For TiNb2N3 (Immm), we search for the biaxial strain in the (100) plane that gives a strain normal to the plane of -1.19 % within 0.20 %. The calculations use PBEsol in VASP. Calculations are possible at -3, -1.5, +1.5 and +3 % and at no intermediate or further settings.

We start at -3 % and obtain 2.56 %. So far the result is too high, and a crystal that is stretched in a plane usually gets thinner across it. The search therefore continues with +1.5 % and obtains -1.19 %. With this value inside the tolerance, no further run is needed.